The task was to find, among 12 crystals that contain aluminium, one whose formation energy was -0.402 eV/atom within 0.100 eV/atom. Candidates were calculated one at a time with SevenNet-l3i5 in SevenNet.

The mean atomic mass was already known for each candidate and is listed below.

```
candidate         structure  mean atomic mass (u)
NbAlW2              Heusler                   122
Hf2AlB2                Cmmm                    81
Al3NiPt                P3m1                    67
AlCo4Ge               P-6m2                    56
AlBiO3             P6_3/mmc                    57
MgAl4SnO8              C2/m                    27
Al2SbAs                P3m1                    63
Mo2AlC                P-6m2                    58
YSc4Al2N7              I4mm                    30
NaAlGe               P4/nmm                    41
YAlO3      cubic perovskite                    33
LaLuAl2O6             Fm-3m                    46
```

Among crystals that contain aluminium, earlier results had shown that the formation energy was mostly higher where the mean atomic mass was higher. We used this to pick candidates.

The search began with AlBiO3, at -1.941 eV/atom.

This was too low, so the next candidate had a higher mean atomic mass: Hf2AlB2, at 81 u. It gave -0.765 eV/atom.

Too low: the next choice was NbAlW2, whose mean atomic mass was higher at 122 u. The result was -0.014 eV/atom.

The results from three runs and the search rule narrowed the mean atomic mass of the wanted crystal to between 81 u and 122 u. No untried candidate fell inside those bounds, so the search ended without a find. The closest value obtained was -0.765 eV/atom, for Hf2AlB2.